The task is to find, among 14 films that contain iron, a crystal whose net spin moment per atom is 1.068 μB, within 0.090 μB. Each candidate is calculated in turn with PBEsol as implemented in GPAW.

The table below lists the density of states near the Fermi level of the candidates, as obtained in earlier calculations.

\begin{tabular}{lrrr}
\hline
candidate & crystal structure & film & DOS within 0.2 eV of the Fermi level (states/eV per atom) \\
\hline
MnFeNiPd(110) & P4mm & 7.6 Å & 0.76 \\
MnFe3NiPt(110) & P4mm & 3.6 Å & 1.16 \\
FeNiB2(010) & P2\_1/m & 6.0 Å & 0.61 \\
FeGe(10-10) & P6/mmm & 15.6 Å & 0.84 \\
MnGaFeBi(100) & Pmn2\_1 & 4.1 Å & 1.00 \\
NbFe2(10-10) & P6\_3/mmc & 8.1 Å & 1.52 \\
FeCo2Pt3(110) & P4/mmm & 7.5 Å & 1.24 \\
Fe3Co2Ni5B10(010) & – & 7 Å, Co at the surface & 0.55 \\
VFe2N3(11-20) & P3m1 & 6.0 Å & 0.80 \\
Fe3Ni(110) & Fm-3m & 4.0 Å & 1.04 \\
FeSe(10-10) & NiAs type & 12.9 Å & 1.12 \\
NbFeO4(100) & Cmmm & 6.5 Å & 0.49 \\
Fe2As(001) & P4/nmm & 17.3 Å & 0.90 \\
Fe3Co(100) & Pmma & 4.0 Å & 1.09 \\
\hline
\end{tabular}

Earlier results for films that contain iron show a tendency for the net spin moment per atom to be larger when the density of states near the Fermi level is higher. This is used to guide the selection.

For VFe2N3(11-20), the first candidate, the net spin moment per atom comes out as 0.101 μB.

Because this is too low, the search moves to MnFe3NiPt(110), a crystal with a higher density of states near the Fermi level of 1.16 states/eV per atom. Its result is 2.283 μB.

The last two results define a straight line that reaches the target at a density of states near the Fermi level of about 0.96 states/eV per atom. The nearest candidate still available is MnGaFeBi(100), with 1.00 states/eV per atom, and its result is 1.375 μB.

A straight line through the last two results puts the target at a density of states near the Fermi level of about 0.95 states/eV per atom. Of the crystals left, Fe2As(001) comes nearest, with 0.90 states/eV per atom, and gives 1.074 μB.

This crystal matches the target of 1.068 μB within the tolerance and is the one that was looked for.